For Si2GeC (P3m1), the strain along [0001] under uniaxial stress is varied until the volume per atom is within 0.020 Å³ of 15.099 Å³. All runs use r2SCAN in VASP. No runs are provided outside the set -3.6, -2.4, -1.2 and 0 %.

The search starts at 0 %, which gives 15.209 Å³. Value so far: too high. Physically, stretching a crystal usually gives it more volume. The search therefore moves to -2.4 %, with the result 14.985 Å³. A straight line through the last two runs reaches the target at about -1.2 %. The nearest available setting is -1.2 %, which gives 15.094 Å³. The result matches 15.099 Å³ within the tolerance. The search ends after three runs.